## Screening crystals that contain tellurium for a chosen effective hole mass

The task is to find which of 14 crystals that contain tellurium has an effective hole mass of 0.353 mₑ, within 0.010 mₑ. The effective hole mass is calculated one candidate at a time with r2SCAN in the unnamed plane-wave code. Previous calculations provide the band gap of all candidates, as follows:

```
candidate	band gap (eV)
AlGaCu2Te2Se2 (C2)	0.9
Mg4BeCdTe6 (Cm)	2.8
Zn4TeSe2S (I-42m)	1.9
BeSn2Pb3Te6 (C2/m)	0.3
Ca2Zn3Te3Se2 (R3m)	1.0
Be3CdTe2S2 (R3m)	1.8
LiTaTeO6 (Imma)	3.1
Mg2Hg2TeSe2S (Pm)	0.4
ZnCdTe2 (P-4m2)	1.3
Zn2TeSe (Cm)	1.6
Pb4TeSe2S (P3m1)	1.3
ZnCd4Te4Se (I-4m2)	1.1
ZnBe3Te2S2 (R3m)	2.1
ZnHg2Pb3Te6 (P3m1)	0.5
```

The choice is guided by earlier results for crystals that contain tellurium: in those, a larger band gap mostly came with a larger effective hole mass.

The search begins with ZnHg2Pb3Te6. Its effective hole mass is 0.233 mₑ. That is too low, so the next candidate should have a larger band gap: AlGaCu2Te2Se2, with a band gap of 0.9 eV. It gives 0.265 mₑ. The value is too low. Going to a larger band gap leads to ZnCdTe2 at 1.3 eV, which gives 0.216 mₑ. The result for ZnCdTe2 moved away from the target, against the rule of thumb, so the band gap is not all that counts. The search goes on. Since the value falls short, the next candidate is Zn2TeSe, whose band gap of 1.6 eV is larger. The result is 0.250 mₑ. From a linear estimate based on the last two results, a band gap of about 2.5 eV is needed. Among the remaining crystals Mg4BeCdTe6, at 2.8 eV, is nearest to that. It gives 0.497 mₑ. The last two results, joined by a straight line, reach the target at a band gap near 2.1 eV. ZnBe3Te2S2 is the nearest remaining candidate, at 2.1 eV, and comes out at 0.356 mₑ. This crystal is the answer, since its result is within the tolerance of the target.